# Pressure as a control on the mean nearest-neighbour distance of TaSe2 (P6_3/mmc)

The aim here is to find the pressure at which TaSe2 (P6_3/mmc) attains a mean nearest-neighbour distance of 2.5845 Å, to within 0.0010 Å. The mean nearest-neighbour distance is computed with PBE+D3(BJ) in GPAW. It should be kept in mind that the calculations were restricted to 0, 1, 2 and 4 GPa.

A first calculation at 0 GPa gives a value of 2.5949 Å.

The current value is too high, and the physics offers a clear guide here: pressure usually brings the atoms closer together. Following this, the search turns to 1 GPa, where the value is 2.5896 Å.

A straight line through the last two runs reaches the target at about 2.0 GPa. The nearest available setting is 2 GPa, which gives 2.5846 Å.

This meets the target of 2.5845 Å within the tolerance, which concludes the search after three runs.